### Screening crystals of space group R3m by band gap: a guide for beginners

Suppose we need a crystal with a band gap of 1.16 eV, within 0.08 eV, and we have 13 crystals of space group R3m to choose from. The band gap is calculated with HSE06 in VASP, one candidate at a time. The geometry of each crystal was taken from a previous relaxation, which used PBE+D3(BJ) as its method. The following table lists the candidates together with their mean atomic mass, which is already known.

\begin{tabular}{lr}
\hline
candidate & mean atomic mass (u) \\
\hline
TaVWMoO11 & 46 \\
InBiPCl & 98 \\
LaYGeI2 & 111 \\
MoTeSe & 101 \\
Be2PI & 44 \\
AlSbTeSe2 & 87 \\
Sb3AsTe5S & 111 \\
MoS2 & 53 \\
GaInSe3 & 84 \\
BiSb3Te6 & 134 \\
Mg2AsI & 63 \\
GaSe & 74 \\
PtSO & 81 \\
\hline
\end{tabular}

We can let earlier results guide the search. Among crystals of space group R3m, those with a higher mean atomic mass have mostly shown a smaller band gap.

Our first choice is AlSbTeSe2. Its band gap turns out to be 0.52 eV.

The result is too low. Following our rule, we turn to GaSe, which has a lower mean atomic mass of 74 u, and obtain 1.54 eV.

Estimate by straight line: mean atomic mass ≈ 79 u. Next PtSO (81 u): 2.32 eV.

The result for PtSO has moved away from the target, against our rule of thumb, which shows that the mean atomic mass is not all that matters. We continue the search from here. Since the result is too high, the next candidate should have a higher mean atomic mass. GaInSe3, at 84 u, gives 1.15 eV.

With this result we have found the crystal we were after, and no further calculations are needed. In total, the search for 1.16 eV took four runs.